Which of 13 crystals of two elements reaches a Sommerfeld coefficient of 13.1 mJ/(K²·mol of atoms), within 0.5 mJ/(K²·mol of atoms)? We answer by computing candidates in turn with PBEsol+DMFT in w2dynamics 1.1.5 on the bands of Quantum ESPRESSO 7.5. Before computing these properties, we relaxed each structure with PBEsol. The calculations assume a paramagnet at 600 K. Previous calculations provide the quasiparticle mass enhancement for all candidates. The table below collects them.

```
candidate           mass enhancement
MnIr3 (Cu3Au type)              2.39
Nb2Se5 (C2/m)                   1.03
Fe3As (Pm-3n)                   3.73
CoRh (Amm2)                     1.90
Fe2Se3 (R-3c)                   1.45
TiGa12 (Im-3)                   1.07
NbN (WC type)                   1.07
VCo2 (Immm)                     1.57
TiGe (P2_13)                    1.17
NiSe (rock salt)                1.57
Co4Ni (C2/m)                    2.11
Co5B2 (C2/c)                    1.80
TiSi2 (Fddd)                    1.10
```

In earlier results for crystals of two elements, a larger quasiparticle mass enhancement usually accompanies a larger Sommerfeld coefficient. Candidates are chosen with this in mind.

1. The first candidate is Fe3As. Its Sommerfeld coefficient comes out as 20.5 mJ/(K²·mol of atoms).
2. Since the value is above the target, we try Co4Ni, with a smaller quasiparticle mass enhancement of 2.11. This gives 13.0 mJ/(K²·mol of atoms).

This lies within the tolerance, so this crystal is the one looked for.